The goal is a maximum gap near the Fermi level of 2.091 eV, within 0.100 eV, among 11 germanium-doped crystals. The candidates are calculated one by one with r2SCAN in VASP. For each candidate, the distance to the site's neighbours is known from earlier work, and the table below summarises it.

```
candidate   crystal structure                      defect  mean distance to neighbours (Å)
Si5SnC6                    Cm  Ge-doped, cell of 36 atoms                            2.002
GaInO3                    R3c  Ge-doped, cell of 40 atoms                            1.945
CdTe              zinc blende  Ge-doped, cell of 32 atoms                            2.898
Sr4As2O                I4/mmm  Ge-doped, cell of 35 atoms                            3.396
Si4SnC5                    Cm  Ge-doped, cell of 30 atoms                            1.981
B3AsP2                   Pmm2  Ge-doped, cell of 24 atoms                            2.268
Sc4C3                   I-43d  Ge-doped, cell of 28 atoms                            2.511
YGaO3                  P6_3cm  Ge-doped, cell of 30 atoms                            1.937
Al4GaP5                  Imm2  Ge-doped, cell of 30 atoms                            2.399
ScAlO3                    R32  Ge-doped, cell of 40 atoms                            2.073
LiGa2CuSe4                I-4  Ge-doped, cell of 32 atoms                            2.546
```

Since earlier results for germanium-doped crystals show that those with a larger distance to the site's neighbours mostly have a smaller maximum gap near the Fermi level, we let the distance to the site's neighbours guide which candidate comes next.

A first calculation for Ge-doped YGaO3 gives a maximum gap near the Fermi level of 3.160 eV.

That is too high, so a crystal with a larger distance to the site's neighbours is next: Ge-doped Al4GaP5, whose distance to the site's neighbours is 2.399 Å. It gives 1.834 eV.

Drawing a straight line through the two latest results suggests a distance to the site's neighbours of roughly 2.309 Å. The closest remaining crystal is Ge-doped B3AsP2, at 2.268 Å, which yields 0.995 eV.

Contrary to the rule of thumb, Ge-doped B3AsP2 takes us further from the target, which shows that the distance to the site's neighbours alone does not decide the outcome. We carry on from here. Because the result is too low, we choose Ge-doped GaInO3 next, whose distance to the site's neighbours of 1.945 Å is smaller. Its value is 2.154 eV.

This is the crystal we were looking for, so the search ends here, after four runs.